## Finding the biaxial strain in the (110) plane that gives Mn2InAu (P4/mmm) a chosen maximum atomic spin moment

The question here is which biaxial strain in the (110) plane brings the maximum atomic spin moment of Mn2InAu (P4/mmm) to 3.536 μB within 0.006 μB. It is answered with PBE calculations in GPAW. At settings other than -2, -1, 0, +1 and +2 %, no runs could be done.

We start at 0 %, which gives 3.567 μB. This lies above the target. To find out which way to go, a second run is made at -1 %, and it gives 3.535 μB. This meets the target within the tolerance, which ended the search. If the runs are interpolated, the setting for exactly 3.536 μB is about -0.97 %.